# ZnS (wurtzite) and its volume per atom: a scan of biaxial strain in the (0001) plane

This entry records a search for the biaxial strain in the (0001) plane that brings the volume per atom of ZnS (wurtzite) to 19.492 Å³, with a tolerance of 0.040 Å³. Each run uses PBEsol+D3(BJ) in VASP. Results can only be obtained for 0, +1, +2 and +3 %.

Starting at 0 %, the result is 18.736 Å³. At this stage the result is too low. It is known that stretching a crystal usually gives it more volume, so the search moved to +1 %, which gave 18.992 Å³. The last two runs, joined by a straight line, reach the target at approximately +3.0 %. The next run is therefore at +3 %, which gives 19.503 Å³. The result is within the tolerance, and no further runs are needed.